### On the biaxial strain in its plane required for a given maximum zone-centre phonon frequency without LO shift of SnO (single layer)

I searched for the biaxial strain in its plane that gives SnO (single layer) a maximum zone-centre phonon frequency without LO shift of 414.23 cm⁻¹, accepting a deviation of 2.00 cm⁻¹. All runs used SevenNet-l3i5 with SevenNet. Calculations can only be run at the following settings: -2, -1, 0, +1 and +2 %.

At 0 %, the calculation gives 402.19 cm⁻¹. The value is below the target. Since one point does not indicate the direction, I tried -2 % next, which gave 424.05 cm⁻¹. Drawing a straight line through the two most recent points puts the target near -1.1 %, so the next run is at -1 %, the closest setting available, and it yields 412.93 cm⁻¹. This meets the target within the tolerance. The search is complete after three runs.